### Selection among crystals that contain vanadium of a crystal with a prescribed maximum atomic spin moment

The aim is to identify, among 12 crystals that contain vanadium, one with a maximum atomic spin moment of 2.459 μB within 0.070 μB. The candidates are calculated one after the other with r2SCAN in GPAW. Relaxation of the crystal structures had been carried out with PBEsol before the present calculations were made.

For each candidate, the density of states near the Fermi level has already been calculated. The values are given below.

```
candidate          DOS within 0.2 eV of the Fermi level (states/eV per atom)
VPbH8 (Amm2)                                                            0.22
VMnBiAs (P3m1)                                                          0.64
V2SbTe (P-6m2)                                                          0.56
VPd3 (Cu3Au type)                                                       0.81
KVAg2F6 (Fm-3m)                                                         0.81
LiVTe2 (R-3m)                                                           0.82
HfV (WC type)                                                           1.15
VPt3 (Cu3Au type)                                                       0.90
Sr2TiVTe6 (P-3m1)                                                       0.83
VMnSbAs (P3m1)                                                          0.55
KVTl2F6 (Fm-3m)                                                         0.75
KNa2VF6 (Fm-3m)                                                         0.75
```

For crystals that contain vanadium, a higher density of states near the Fermi level has mostly been found to go with a smaller maximum atomic spin moment in earlier results, and the choice of the next candidate is guided accordingly.

For the first candidate, VPd3, the calculation gives 1.555 μB. A crystal with a lower density of states near the Fermi level is needed because the last value is too low. The choice falls on V2SbTe (density of states near the Fermi level 0.56 states/eV per atom), which gives 1.853 μB. To raise the result, a crystal with a lower density of states near the Fermi level is required, and VPbH8, with 0.22 states/eV per atom, is selected. It gives 2.490 μB. This crystal meets the target of 2.459 μB within the tolerance and is thus the one that was sought. The search required three runs.